Goal: among 12 crystals that contain carbon, one with a density of 5.1 g/cm³, within 0.3 g/cm³. The density is calculated per candidate with PBEsol in GPAW 26.7.0. Below, the candidates are listed with their known mean atomic mass.

| candidate | mean atomic mass (u) |
|---|---|
| Ti3Nb3Al2C4 (P3m1) | 43.69 |
| SiGe2C (P-4m2) | 46.34 |
| Zr3Fe6Sn2C (P-3m1) | 71.51 |
| Ta4WC5 (C2/m) | 96.77 |
| SiSn2C (P-4m2) | 69.38 |
| Hf6VSiC4 (P-6m2) | 99.83 |
| Ti2AlC (P6_3/mmc) | 33.68 |
| CO2 (C2/c) | 14.67 |
| Ge3C (Imm2) | 57.48 |
| TaNb2C3 (P-6m2) | 67.13 |
| TiSiSnC (Pmm2) | 51.67 |
| ZnCo2C (Heusler) | 48.81 |

The search is guided by earlier results for crystals that contain carbon: where the mean atomic mass is higher, the density is mostly higher too.

For Hf6VSiC4, the first candidate, the calculation gives 11.5 g/cm³. Since the value is above the target, the next choice is Ge3C, whose mean atomic mass is lower at 57.48 u. The result is 5.6 g/cm³. A straight line through the last two results puts the target at a mean atomic mass of about 53.89 u. Of those left, TiSiSnC comes nearest (51.67 u), and it gives 5.1 g/cm³. The search ends with this crystal, which meets the target after three runs.